# Screening crystals of two elements for a chosen elastic constant C11

I look among 10 crystals of two elements for one with an elastic constant C11 of 55 GPa, to within 10 GPa. Each candidate is calculated in turn with PW91 in GPAW.

Earlier calculations give the following volume per atom for the candidates:

```
candidate          volume per atom (Å³)
InN (wurtzite)                     15.9
SnTe (rock salt)                   32.7
CdTe (wurtzite)                    35.8
BN (wurtzite)                       5.9
Li3In (Fm-3m)                      18.4
Li3Pb (Fm-3m)                      18.8
NaH (rock salt)                    14.1
InN (zinc blende)                  15.9
GaN (wurtzite)                     12.1
CdSe (wurtzite)                    29.5
```

My choice follows earlier results for crystals of two elements, in which a larger volume per atom mostly came with a lower elastic constant C11.

I start with CdSe: 67 GPa.

Too high, so next a crystal with a larger volume per atom: SnTe, at 32.7 Å³. It gives 117 GPa.

SnTe does not follow the guide: its result is further off. So volume per atom is not the only thing that matters, and I continue. Since the value is too high, I pick CdTe, whose volume per atom is larger at 35.8 Å³. Result: 55 GPa.

It matches 55 GPa within the tolerance, so this is the crystal I wanted.